A survey of crystals that contain aluminium in pursuit of a target estimated Vickers hardness

The task is to find, among 14 crystals that contain aluminium, one whose estimated Vickers hardness equals 3.49 GPa to within 0.40 GPa. Candidates are calculated one after another with PET-MAD-S 1.6+D3(BJ), using UPET.

The following table gives the volume per atom for every candidate, taken from earlier calculations.

```
candidate	volume per atom (Å³)
AlGa3P2N2 (Cm)	15.102
AlGa2Sb2As (Imm2)	26.457
Al5GaN6 (P31m)	10.470
Al2InAsP2 (P3m1)	22.669
Al4GaAs5 (Cm)	22.553
AlGa2As3 (Cmc2_1)	22.520
Al3AsP2 (Cm)	21.036
Al4SbAs3 (Amm2)	24.145
AlGaIn2Sb4 (I-42m)	31.485
Al3GaSbAs3 (R3m)	24.099
Al2Ga2InN5 (Cm)	11.605
Al3SbAsP (Imm2)	23.770
Al6Ga2P7N (Cm)	18.760
Al4SbAsP2 (Pmm2)	22.824
```

For crystals that contain aluminium, earlier work suggests a general tendency: where the volume per atom is larger, the estimated Vickers hardness is mostly lower. The search makes use of this.

1. The search starts with AlGa3P2N2, which gives 10.80 GPa.
2. Since the value is too high, the next candidate should have a larger volume per atom. Al4SbAs3, with 24.145 Å³, gives 5.42 GPa.
3. A linear estimate from the last two results gives a volume per atom of about 27.389 Å³. AlGa2Sb2As is nearest among those left. Its volume per atom is 26.457 Å³, and it gives 5.08 GPa.
4. The last result lies above the target, which points to a crystal with a larger volume per atom. AlGaIn2Sb4, at 31.485 Å³, produces 3.48 GPa.

That matches the target of 3.49 GPa, so this crystal is the one being looked for.